Using PBEsol in VASP, we calculate the density of states near the Fermi level of 9 crystals of space group F-43m that contain mercury one at a time until we find one that reaches 1.804 states/eV per atom within 0.090 states/eV per atom.

From earlier calculations we already know the volume per atom of each candidate, as listed in the following table.

```json
[
  {"candidate": "Ag2HgSi", "volume per atom (Å³)": 17.8},
  {"candidate": "NaNdMgHg", "volume per atom (Å³)": 26.1},
  {"candidate": "ErYCdHg", "volume per atom (Å³)": 24.9},
  {"candidate": "Na2HgSn", "volume per atom (Å³)": 23.3},
  {"candidate": "KNdMgHg", "volume per atom (Å³)": 30.6},
  {"candidate": "Ag2HgGe", "volume per atom (Å³)": 18.5},
  {"candidate": "LiNdMgHg", "volume per atom (Å³)": 23.4},
  {"candidate": "CaLiAlHg", "volume per atom (Å³)": 19.6},
  {"candidate": "MgAgHgSn", "volume per atom (Å³)": 21.1}
]
```

Earlier results for crystals of space group F-43m that contain mercury show that those with a larger volume per atom mostly have a higher density of states near the Fermi level, and this guides our choice among the candidates.

The first candidate is Ag2HgGe, and the calculation gives a density of states near the Fermi level of 0.422 states/eV per atom. Since the value is too low, the search turns to a larger volume per atom, choosing Na2HgSn (23.3 Å³). It gives 0.157 states/eV per atom. Against the rule of thumb, the result for Na2HgSn moved away from the target, so the volume per atom alone does not settle the matter. We proceed with the next step. To raise the result, a candidate with a larger volume per atom is selected: NaNdMgHg (26.1 Å³), giving 2.366 states/eV per atom. A straight line through the last two results puts the target at a volume per atom of about 25.4 Å³. Of the crystals left, ErYCdHg comes nearest, with 24.9 Å³, and it gives 1.813 states/eV per atom. With this result inside the tolerance, we have found the crystal we were looking for.